The task was to find, among 11 films with (10-10) faces that contain tellurium, one whose ionisation energy was 5.7 eV within 0.1 eV. Candidates were calculated one at a time with PBEsol in VASP. Each candidate's band gap, taken from earlier calculations, is given in the table.

| candidate | crystal structure | film | band gap (eV) |
|---|---|---|---|
| CdTe(10-10) | wurtzite | 11.9 Å | 1.239 |
| MgZnCdTe3(10-10) | P6_3mc | 3.9 Å | 2.013 |
| MgTe(10-10) | P6_3mc | 7.9 Å | 2.054 |
| Cd3TeSe2(10-10) | – | 11 Å, Te at the surface | 0.743 |
| Zn2TeO(10-10) | – | 7 Å, O at the surface | 1.065 |
| WTeO6(10-10) | R-3 | 4.4 Å | 1.123 |
| NaLaTe2(10-10) | R-3m | 4.0 Å | 0.572 |
| Mg6Te5Se(10-10) | P-3m1 | 7.1 Å | 0.931 |
| SbTe(10-10) | P-3m1 | 5.0 Å | 0.260 |
| HgTe(10-10) | P3_121 | 14.3 Å | 0.280 |
| Zn3Te2O(10-10) | – | 11 Å, O at the surface | 0.622 |

The choice was guided by earlier results for films with (10-10) faces that contain tellurium: a larger band gap mostly went with a higher ionisation energy.

1. The search began with Zn2TeO(10-10), at 5.4 eV.
2. The result was below the target, so CdTe(10-10) came next, at a larger band gap of 1.239 eV. It gave 5.3 eV.
3. Against the rule, the result for CdTe(10-10) was further from the target. Factors other than the band gap played a part, and the search went on. To bring the value up, we picked MgZnCdTe3(10-10), with a larger band gap of 2.013 eV, and obtained 5.4 eV.
4. This was too low, so the next candidate had a larger band gap: MgTe(10-10), at 2.054 eV. It gave 5.7 eV.

That matched the target of 5.7 eV, so the search stopped after four runs.